## Finding the pressure that gives Sn2AsI (R-3m) a chosen density

I want to find the pressure at which Sn2AsI (R-3m) has a density of 7.02 g/cm³, within 0.03 g/cm³. For this I use LDA in GPAW 26.7.0. Keep in mind that the only settings I am able to compute are 0, 1.5, 3 and 6 GPa.

To start, I take 0 GPa and get 6.36 g/cm³.

Since the value is too low and pressure raises the density, I shift to 3 GPa. The result there is 6.73 g/cm³.

If the value changed linearly, the target would be reached at about 5.4 GPa. The closest available setting is 6 GPa. It gives 7.04 g/cm³.

That meets the target 7.02 g/cm³ within the tolerance, and I stop.